### Finding the strain along [010] under uniaxial stress that gives WMoSe2S2 (Cm) its target volume per atom

For WMoSe2S2 (Cm), we are looking for the strain along [010] under uniaxial stress that gives a volume per atom of 19.17 Å³ within 0.01 Å³. Each run is a PET-MAD-S 1.6+D3(BJ) calculation in UPET. The available settings are -0.8, 0, +0.8 and +1.6 %, and nothing in between can be run.

We started at +0.8 % and got 19.36 Å³. Our current value is too high, and stretching a crystal usually gives it more volume. That tells us which side to search, so the next setting was -0.8 %, giving 19.17 Å³. We are now within the tolerance of the target, so no further runs are needed. In total the search took two runs.